# Searching crystals that contain tin for a given density

Among 14 crystals that contain tin, the search looks for one with a density of 12.8 g/cm³ (within 0.2 g/cm³). Each candidate is calculated separately with LDA in VASP.

The following table shows the mean atomic mass of all candidates, known in advance.

| candidate | mean atomic mass (u) |
|---|---|
| Si5Sn3 (R3m) | 62.07 |
| CaSnO3 (P4mm) | 41.36 |
| Si2GeSn (Cm) | 61.88 |
| TiSnSeO2 (Pmm2) | 55.51 |
| SnS (P4_2/mmc) | 75.38 |
| K2SnCl6 (Fm-3m) | 45.51 |
| ScTaSn2O6 (P4/mmm) | 55.93 |
| Si2GeSn2 (Imm2) | 73.24 |
| GaSn2 (fluorite) | 102.38 |
| Lu2Au2GeSn (P3m1) | 155.87 |
| ScPd2Sn (Heusler) | 94.13 |
| Si3Sn (P3m1) | 50.74 |
| Zr5Sn3O (P6_3/mcm) | 92.03 |
| GeSnSeS (P4/mmm) | 75.59 |

Among crystals that contain tin, earlier results suggest that a higher mean atomic mass mostly goes with a higher density. The search uses this to choose the next candidate.

1. The search starts with Zr5Sn3O, whose density turns out to be 8.1 g/cm³.
2. To bring the result up, the search picks a crystal with a higher mean atomic mass: Lu2Au2GeSn (155.87 u). It gives 12.8 g/cm³.

With this result the search is complete. It took two runs in total.